The question is at which biaxial strain in the (0001) plane the volume per atom of SiGe (R-3m) reaches 20.643 Å³, within 0.070 Å³. This can be answered with calculations using Tersoff in LAMMPS. Of all the settings one might want, only -2, -1, 0, +1 and +2 % can actually be computed.

The first calculation is at +1 % and yields 21.600 Å³. So far the result is too high, and because stretching a crystal usually gives it more volume, the search moves to -1 %. That run gives 20.947 Å³.

The linear estimate from the last two runs is about -1.9 %. The nearest setting I can use is -2 %, and it gives 20.633 Å³. This result is close enough to 20.643 Å³, and the search ends after three runs.